This section follows a search for the biaxial strain in the (001) plane at which the volume per atom of CoCuTe4 (P2_1/c) equals 20.7 Å³ within 0.1 Å³, using LDA in SIESTA 5.4.2. The calculations can only be run at the following settings: -1.5, 0, +1.5 and +3 %.

The search begins at 0 %, where the value is 21.1 Å³. As stretching a crystal usually gives it more volume, and the present value is too high, the search moves towards -1.5 %. With this setting we obtain 20.7 Å³. This agrees with the target within the tolerance, which concludes the search.